At which biaxial strain in the (001) plane does the volume per atom of GaIn3As4 (P-43m) reach 27.9 Å³, within 0.1 Å³? Calculations with PBE in CP2K 2026.2 should answer this. Only a fixed set of settings can be run here: -1.5, 0, +1.5 and +3 %.

A first run at 0 % comes out at 28.3 Å³. So far the result is too high. We know that stretching a crystal usually gives it more volume. That points to −1.5 %, which gives 27.9 Å³. Close enough to the target of 27.9 Å³. The search ends after two runs.